### Searching crystals of space group P3m1 for a target c-axis lattice thermal conductivity at 300 K

The question here is which of the 12 crystals of space group P3m1 comes to a c-axis lattice thermal conductivity at 300 K of 5.94 W/(m K), to within 1.00 W/(m K). Calculations are done one candidate at a time, with PET-OMAD-S in UPET. The table below gives the known mean atomic mass for every candidate.

```
candidate,mean atomic mass (u)
Al2GaP3,36
Al2GaSb3,81
Al2GaAs3,58
Ga6SbAs4P,73
GaAlSb2,85
Cd2HgS3,87
Ga4AsP3,56
Zn3HgSe2S2,77
MgZn2S3,42
Ga2In4Sb3As3,99
ScGaInN3,45
Al2GaN3,28
```

Earlier results for crystals of space group P3m1 show that those with a higher mean atomic mass mostly have a lower c-axis lattice thermal conductivity at 300 K, and this guided the choice of candidates.

The first candidate is MgZn2S3, with a c-axis lattice thermal conductivity at 300 K of 13.65 W/(m K).

With the result too high, the next choice is ScGaInN3, which has a higher mean atomic mass (45 u). The calculation gives 5.31 W/(m K).

That matches 5.94 W/(m K) closely enough, so the search stops after two runs.